Using VASP and HSE06, we sought the pressure at which the minimum direct gap of MgF2 (Pa-3) comes to 9.970 eV, with a tolerance of 0.060 eV. Prior to these runs, each structure was relaxed with PBEsol. No setting other than 0, 5, 10 and 20 GPa can be run.

The first run, at 5 GPa, gives 9.669 eV. Since the value is too low and one run leaves the direction open, we test 10 GPa and get 9.968 eV. That is within tolerance, so no further run is needed. The search took two runs.